**Ionisation energy of films that contain silicon: search for a target value**

To find which of 11 films that contain silicon has an ionisation energy of 7.9 eV within 0.1 eV, candidates are calculated singly with PBEsol in GPAW. Earlier calculations give the band gap for every candidate, as listed below.

<table>
<tr><th>candidate</th><th>crystal structure</th><th>film</th><th>band gap (eV)</th></tr>
<tr><td>Cs2SiF6(110)</td><td>Fm-3m</td><td>6.3 Å</td><td>6.50</td></tr>
<tr><td>TiSiC2(11-20)</td><td>P3m1</td><td>9.7 Å</td><td>0.95</td></tr>
<tr><td>SiS2(110)</td><td>I-42d</td><td>9.7 Å</td><td>2.39</td></tr>
<tr><td>TiSiO4(001)</td><td>P2_1</td><td>4.8 Å</td><td>0.96</td></tr>
<tr><td>Si5Sn(010)</td><td>Imm2</td><td>17.8 Å, H-capped</td><td>0.42</td></tr>
<tr><td>Si2PbC3(11-20)</td><td>P3m1</td><td>9.9 Å</td><td>0.46</td></tr>
<tr><td>Si5Ge(100)</td><td>I-4m2</td><td>3.9 Å, H-capped</td><td>2.01</td></tr>
<tr><td>HfSiC2(11-20)</td><td>R3m</td><td>9.8 Å</td><td>0.77</td></tr>
<tr><td>Si2GeC(010)</td><td>Cm</td><td>3.5 Å</td><td>0.85</td></tr>
<tr><td>Si4F(0001)</td><td>–</td><td>13 Å, H-capped, F at the surface</td><td>0.46</td></tr>
<tr><td>SiGe4Sn(010)</td><td>Imm2</td><td>8.2 Å, H-capped</td><td>0.78</td></tr>
</table>

For films that contain silicon, earlier results link the band gap to the ionisation energy: where the band gap is larger, the ionisation energy is mostly higher. The choice of candidates follows this.

1. HfSiC2(11-20) comes first and gives an ionisation energy of 3.8 eV.
2. Since the value is below the target, Cs2SiF6(110) is chosen for its larger band gap of 6.50 eV. Its result is 7.9 eV.

This is the crystal that was looked for, and the search ends.